Finding a target minimum direct gap among crystals that contain hydrogen

We look for a crystal with a minimum direct gap of 4.2 eV, allowing 0.1 eV, among 9 crystals that contain hydrogen. One candidate at a time is calculated with HSE06 in Quantum ESPRESSO. The crystal structures were relaxed beforehand with PBEsol, a different method from the one used for the values here. For all candidates the mean atomic mass is known beforehand. The table below gives it.

```
candidate         mean atomic mass (u)
BaCaFeH6 (F-43m)                 26.59
NaH (rock salt)                  12.00
ZnCdB4H16 (Cmm2)                 10.78
Sr2RuH6 (Fm-3m)                  31.37
CsRbH2 (R-3m)                    55.10
KHS (Pmc2_1)                     24.06
LiH (rock salt)                   3.97
Li2PdH4 (I4/mmm)                 17.76
CaCdB4H16 (Cmm2)                  9.63
```

Within crystals that contain hydrogen, the minimum direct gap has mostly been smaller where the mean atomic mass is higher, according to earlier results. This rule, limited to crystals that contain hydrogen, steers the choice of candidates.

We begin with CsRbH2. Its minimum direct gap comes out as 3.4 eV.

Since the result lies below the target, we turn to a crystal with a lower mean atomic mass. This is Sr2RuH6, at 31.37 u, and it gives 3.7 eV.

That is too low, so the next candidate has a lower mean atomic mass: KHS, with 24.06 u. It gives 4.1 eV.

This crystal is the one that was looked for, so the search ends here.